### Tuning the minimum optical phonon frequency of BaCu2S2 (I4/mmm) by shear strain between [001] and [100]

This search determines the shear strain between [001] and [100] that gives BaCu2S2 (I4/mmm) a minimum optical phonon frequency of 74.4 cm⁻¹ within 0.4 cm⁻¹. Each run is a PBEsol calculation in VASP. No runs can be made at settings other than 0, +1.8, +3.6 and +5.4 %.

A first run at 0 % yields 75.8 cm⁻¹.

The first run used the setting at one end of the range. Its value was too high. Only settings on one side are left, so +1.8 % is next. It gives 74.5 cm⁻¹. With this result the target of 74.4 cm⁻¹ is met within the tolerance, after two runs in total.